Which biaxial strain in the (010) plane gives GaInN2 (Cm) the minimum direct gap I want

Goal: a minimum direct gap of 0.724 eV for GaInN2 (Cm), within 0.008 eV, by adjusting the biaxial strain in the (010) plane. Calculations: LDA, SIESTA. All structures come from an earlier relaxation with PBEsol. I have -2.25, -1.5, -0.75 and 0 % to choose from when setting up runs, and nothing in between.

The first run, at 0 %, gives 0.562 eV.
The next run uses -0.75 % and gives 0.660 eV. I chose it because the first run, made at the extreme setting, gave a result that was too low, so only settings on one side were left.
Drawing a straight line through the last two results puts the target near -1.24 %. So next is -1.5 %, giving 0.699 eV.
By a straight line through the two latest results the target lies at about -1.98 %. At -2.25 %, the closest available, I get 0.723 eV.
That is close enough to 0.724 eV, so I ended the search here.